**Screening single layers that contain chlorine by work function**

Among 10 single layers that contain chlorine, we look for one with a work function of 6.38 eV, to within 0.09 eV. Each candidate is calculated in turn with r2SCAN, using VASP 6.6.1. The table below gives the mean nearest-neighbour distance of the candidates, as found in earlier calculations.

```
candidate,mean nearest-neighbour distance (Å)
YCl,2.772
ZrCl,2.639
VCl3,2.380
Y6I5Cl,2.998
TiCl2,2.474
Y3I2Cl,2.875
FeCl2,2.458
CuCl2,2.279
TiClO,2.146
Y3ICl2,2.819
```

We are guided by earlier results for single layers that contain chlorine, in which those with a larger mean nearest-neighbour distance mostly show a smaller work function.

We start with Y3I2Cl, which gives 4.36 eV. Since the value is too low, we pick a candidate with a smaller mean nearest-neighbour distance. That is CuCl2, at 2.279 Å, which yields 6.62 eV. If we draw a straight line through the last two results, the target falls at a mean nearest-neighbour distance of roughly 2.342 Å. The closest candidate left is VCl3, at 2.380 Å, which yields 6.41 eV. This is the crystal we were looking for, and the search ends here.